## Target mean nearest-neighbour distance of TiAu4 (I4/m) and the corresponding strain along [100] under uniaxial stress

We require the strain along [100] under uniaxial stress that brings the mean nearest-neighbour distance of TiAu4 (I4/m) to 2.8337 Å (tolerance 0.0004 Å). Runs were made with VASP 6.6.1 at the r2SCAN-L level. Only the settings -1.5, -0.75, 0, +0.75 and +1.5 % are available for calculation.

The first run, at 0 %, gives 2.8323 Å. Too low, and the direction is not yet known, so a second point was taken at +0.75 %, giving 2.8297 Å. The last two runs, joined by a straight line, point to about -0.40 %. The run at -0.75 %, the nearest available, gives 2.8338 Å. That is close enough to the target, and the search stops at this point.

The table below lists each run in turn, from first to last.

```
strain (%),mean nearest-neighbour distance (Å)
0,2.8323
0.75,2.8297
-0.75,2.8338
```